The maximum atomic spin moment of TiVS4 (P-3m1) as a function of biaxial strain in the (0001) plane

This section reports on a search for the biaxial strain in the (0001) plane at which TiVS4 (P-3m1) attains a maximum atomic spin moment of 0.607 μB, with a tolerance of 0.020 μB. All runs use PBE+D3(BJ) in VASP 6.6.1. It should be noted that results can be obtained only at -2.4, -1.6, -0.8 and 0 %.

The initial run was made at -2.4 % and produced 0.407 μB.

The starting setting was the most extreme one available. Its value fell short of the target. Settings on the far side do not exist, so the search moved the other way. With -1.6 %, the value is 0.486 μB.

A linear estimate from the last two results places the target at about -0.37 %. The run was made at 0 %, the closest setting available, and yielded 0.640 μB.

The target is bracketed by the runs at -1.6 % and 0 %. An intermediate setting, -0.8 %, gives 0.561 μB.

The search ends without a setting that satisfies the tolerance. The target of 0.607 μB falls between the results for the adjacent settings -0.8 % and 0 %, and both remain outside the tolerance. Of these, 0 % comes closest, giving 0.640 μB. A straight line between the two results would reach the target at about -0.33 %.